## A target minimum direct gap among films that contain boron

Goal: a minimum direct gap of 1.30 eV (tolerance 0.08 eV) among 11 films that contain boron. Method: PBE in VASP 6.6.1, one candidate per run.

For each candidate, the mean nearest-neighbour distance from earlier calculations is as follows.

```
candidate        crystal structure   film  mean nearest-neighbour distance (Å)
B2PN(11-20)                   P3m1  7.2 Å                                 1.63
AlB2P3(11-20)                 P3m1  8.5 Å                                 2.01
B6P(0001)                     R-3m  7.9 Å                                 1.73
AlGaB2N4(11-20)               P3m1  5.8 Å                                 1.56
B2SbAs(11-20)                  R3m  3.6 Å                                 2.05
BN(110)                zinc blende  9.0 Å                                 1.53
GaBSb2(11-20)                  R3m  8.1 Å                                 2.37
Al2BN3(100)                 Cmc2_1  4.5 Å                                 1.69
B2SbP(11-20)                  P3m1  3.5 Å                                 1.94
B3AsN2(100)                   Imm2  5.7 Å                                 1.53
InBSbP(11-20)                 P3m1  7.9 Å                                 2.16
```

To choose among the candidates, I rely on earlier results for films that contain boron, which show that those with a larger mean nearest-neighbour distance mostly have a smaller minimum direct gap.

My first calculation was for GaBSb2(11-20). It gave 0.66 eV. The result is below the target. Next came InBSbP(11-20), with a smaller mean nearest-neighbour distance of 2.16 Å, which gave 1.02 eV. By a linear estimate from the last two results, the target corresponds to a mean nearest-neighbour distance near 2.00 Å. The closest candidate left is AlB2P3(11-20), at 2.01 Å. It gave 0.82 eV. The result for AlB2P3(11-20) moved away from the target, against the rule of thumb, so mean nearest-neighbour distance alone does not settle the matter. I continued the search. Since the value falls short of the target, I took B6P(0001), whose mean nearest-neighbour distance is smaller at 1.73 Å. The result was 1.31 eV. This crystal is the one I was looking for.